The question was at which thickness of a film with (110) faces the density of states near the Fermi level of Al2CoRu (Heusler) comes to 0.73 states/eV per atom, within 0.04 states/eV per atom. We answered it with rev-vdW-DF2 calculations in VASP 6.6.1. The crystal structures had been relaxed beforehand with a different method, PBE. No setting other than 4.2, 6.2, 8.3 and 10.4 Å is accessible to the calculations.

At 6.2 Å, the first calculation gave 1.00 states/eV per atom.
Since one run alone gives no direction and the value was too high, a second run followed at 4.2 Å. It yielded 1.60 states/eV per atom.
The last run moved away from the target, so we went to the opposite side, at 8.3 Å. This gave 0.86 states/eV per atom.
The last run approached the target but did not reach it. The next run, further along at 10.4 Å, yielded 0.71 states/eV per atom.
This lies within the tolerance of the target value. No further runs are needed.

The following table summarizes every run in the sequence in which it was carried out.

```
thickness (Å)  DOS within 0.2 eV of the Fermi level (states/eV per atom)
6.2                                                                 1.00
4.2                                                                 1.60
8.3                                                                 0.86
10.4                                                                0.71
```